At what biaxial strain in the (001) plane does the minimum direct gap of SrS (rock salt) come to 4.75 eV, within 0.01 eV? Calculations with PBE0@PBE in GPAW answer this. Structures had previously been relaxed with PBEsol. Values exist only at 0, +1.2, +2.4 and +3.6 %, with no intermediate settings.

At 0 % the result is 4.70 eV. The next run uses +2.4 % and gives 4.75 eV. It lies on the only remaining side, because the first run, at an extreme setting, was too low. The target of 4.75 eV is thus met within the tolerance.